On the choice of thickness of a film with (11-20) faces that gives Zn2TeSe (P3m1) a desired ionisation energy

This section follows a search for the thickness of a film with (11-20) faces that gives Zn2TeSe (P3m1) an ionisation energy of 5.72 eV, within 0.02 eV, the ionisation energy being calculated with LDA in GPAW. It should be said that the structures were not relaxed in these calculations but had been relaxed beforehand with PBEsol. At our disposal are runs at the settings 4.1, 6.2, 8.3 and 10.3 Å and at no others, and it is within this set that the answer has to be found.

We begin at 10.3 Å, where the calculation gives 5.57 eV. Since the first run used a boundary setting and fell short of the target, there was no choice about the direction in which to proceed. The following run, with 6.2 Å, gave 5.84 eV. The results at 6.2 Å and 10.3 Å enclose the target, and the run at 8.3 Å, between these settings, gives 5.72 eV. This lies within the tolerance, and the search ends here.